### Looking through crystals that contain germanium for the right effective electron mass

The search ran over 9 crystals that contain germanium, looking for an effective electron mass of 0.289 mₑ within 0.020 mₑ. Candidates were calculated one after another with PBEsol in GPAW 26.7.0. Earlier calculations had already given us the minimum direct gap of all the candidates. They are listed here.

```
candidate   structure  minimum direct gap (eV)
MgZnGe2O6          Cm                    1.815
MgHgGeSnO6         R3                    1.351
GeSnO4         I4_1/a                    1.248
Ti2Pt2SiGe        R3m                    1.202
TiZn2GeO6          R3                    2.898
Mg2GeO4         P-3m1                    3.349
HfSi2GeO8        P3m1                    4.106
SiGeSnO6           P1                    3.071
MgGeSb2         I-42d                    0.315
```

We relied on a trend from earlier results for crystals that contain germanium: a larger minimum direct gap mostly came with a larger effective electron mass.

We picked MgHgGeSnO6 to start with, and it came out at 0.213 mₑ. To bring the value up, the next pick had a larger minimum direct gap. It was MgZnGe2O6, whose minimum direct gap was 1.815 eV, and the result was 0.297 mₑ. So this was the crystal we had been looking for.